# ZnO (P4_2/mnm): density against pressure

Problem: find the pressure for which the density of ZnO (P4_2/mnm) equals 5.80 g/cm³ within a tolerance of 0.01 g/cm³. Calculations use LDA in SIESTA. Consider only 0, 1.5, 3, 4.5 and 6 GPa, since runs at any other setting are not possible here.

We begin at 0 GPa and obtain 5.68 g/cm³.

The current result is too low. It is known that pressure raises the density. The search therefore moves to 1.5 GPa, which gives 5.74 g/cm³.

From the last two runs, a linear estimate gives 3.0 GPa. The run at the nearest setting, 3 GPa, yields 5.80 g/cm³.

The value is accepted. In total, three runs were made.

The complete sequence of runs is summarized below.

```
pressure (GPa)  density (g/cm³)
0                          5.68
1.5                        5.74
3                          5.80
```